Which strain along [001] under uniaxial stress gives MnAu4O4 (I-42m) a volume per atom of 16.41 Å³ within 0.01 Å³? Runs with PBE in GPAW answer this. The available settings are limited to -1.5, -0.75, 0, +0.75 and +1.5 %.

At 0 %: 16.35 Å³. As stretching a crystal usually gives it more volume, a value that is too low points to +0.75 %. That run gives 16.38 Å³.

A straight line through the last two runs reaches the target at about +1.50 %. The nearest available setting, +1.5 %, gives 16.41 Å³. The search is complete after three runs, as this result lies within tolerance.